Which of 12 films with (010) faces has an electron affinity of 2.4 eV, within 0.1 eV? To answer this, HSE06 calculations are run in the unnamed code on one candidate after another. Structural relaxation had been carried out with PBEsol before the properties were calculated. The band gap of each candidate, known from earlier calculations, is listed in the table below.

| candidate | crystal structure | film | band gap (eV) |
|---|---|---|---|
| Cd3HgGe4N8(010) | – | 14 Å, Hg at the surface | 2.1 |
| Ga3InSb2AsP(010) | Cm | 10.5 Å | 1.2 |
| MgZnO2(010) | C2/m | 6.0 Å | 2.6 |
| ScGe2SbTe5(010) | Cm | 11.9 Å | 1.2 |
| AlIn4Sb2P3(010) | Cm | 8.5 Å | 1.7 |
| Na2GaCoO4(010) | C2/m | 5.9 Å | 3.0 |
| ZnCd3Ge4N8(010) | – | 14 Å, Zn at the surface | 2.2 |
| Nb2Te3(010) | C2/m | 3.6 Å | 0.6 |
| Cd4Se3S(010) | Cm | 10.6 Å | 2.4 |
| PbO2(010) | – | 15 Å, O at the surface | 1.0 |
| Hg3SeS2(010) | Cm | 12.6 Å | 1.1 |
| CdGeN2(010) | – | 14 Å, Cd at the surface | 2.2 |

Earlier results for films with (010) faces indicate that a larger band gap mostly goes together with a smaller electron affinity. The choice of candidates was based on this. The search begins with Cd4Se3S(010), for which the calculation gives 4.0 eV. This is too high, so a crystal with a larger band gap is tried next: Na2GaCoO4(010), whose band gap is 3.0 eV. It gives 2.4 eV. Since this lies within the tolerance, the crystal in question is the one sought, and the search stops after two runs.